Surface energy across films that contain hafnium

Target: a surface energy of 1.815 J/m², within 0.050 J/m². The candidates are 10 films that contain hafnium. We run PBEsol calculations in Quantum ESPRESSO, one crystal after another.

The mean nearest-neighbour distance of every candidate is already known from earlier calculations. Here they are.

```
candidate	crystal structure	film	mean nearest-neighbour distance (Å)
HfTa2V2C5(010)	Immm	6.6 Å	2.0968
Hf2S(10-10)	P6_3/mmc	5.8 Å	2.5105
HfCoW(110)	Fmmm	4.3 Å	2.4210
HfNbC2(11-20)	P-6m2	4.8 Å	2.1167
ZrHf(11-20)	WC type	7.9 Å	2.9971
Zr4HfN5(001)	I4/m	9.1 Å	2.1984
HfTi2CN2(010)	Imm2	4.3 Å	2.0895
HfO2(001)	I4_1/amd	7.8 Å	2.0565
HfNbO4(100)	P-42_1m	9.6 Å	1.9526
HfTaC2(110)	P4/mmm	6.8 Å	2.2037
```

In earlier results for films that contain hafnium, candidates whose mean nearest-neighbour distance is larger mostly have a surface energy that is higher. We rely on this when choosing. The first candidate is ZrHf(11-20). Its surface energy comes out as 1.927 J/m². The result is above the target. The next candidate should have a smaller mean nearest-neighbour distance. We take HfCoW(110), whose mean nearest-neighbour distance is 2.4210 Å, and get 2.595 J/m². The rule of thumb fails for HfCoW(110). Its result moved away from the target, so the mean nearest-neighbour distance is not the whole story. Since the value is too high, we look for a smaller mean nearest-neighbour distance. HfTi2CN2(010) has 2.0895 Å. It gives 1.781 J/m². This crystal matches the target within the tolerance. The search is done.